Search over pressure for a target change in volume per atom of HfTi2NbSi4 (Pmmm)

The question here is at which pressure the change in volume per atom of HfTi2NbSi4 (Pmmm) comes within 0.20 % of -1.86 %. I answered it with PBEsol calculations in GPAW. Calculations are possible at 2.5, 5, 7.5 and 10 GPa only, and at no other setting.

I started at 10 GPa, which gives -6.10 %.

The first run was at an extreme setting and gave a value that was too low. Only settings on one side of it remain, so I continued with 7.5 GPa, which gives -4.76 %.

Drawing a straight line through the last two points puts the target at about 2.1 GPa. At 2.5 GPa, the closest available setting, the result is -1.73 %.

This is within the tolerance, so I ended the search here.